Biaxial strain in the (001) plane and the volume per atom of Hf2Ta3NbC6 (Pm)

This search looked for the biaxial strain in the (001) plane that brought the volume per atom of Hf2Ta3NbC6 (Pm) to 11.23 Å³, within 0.02 Å³, using r2SCAN calculations in the unnamed plane-wave code. Only -3, -2, -1 and 0 % were available as settings for the runs.

A first run was made at 0 %, giving 11.55 Å³. At this point the result was too high. It is known that stretching a crystal usually gives it more volume, so the search moved to −1 %. This gave 11.38 Å³.

The straight line through the two latest points met the target at about −1.9 %. At −2 %, the nearest available setting, the result was 11.23 Å³. This met the target within the tolerance. In all, three runs were made.

The runs described above are collected in the table below, in the order in which they were performed.

| strain (%) | volume per atom (Å³) |
|---|---|
| 0 | 11.55 |
| −1 | 11.38 |
| −2 | 11.23 |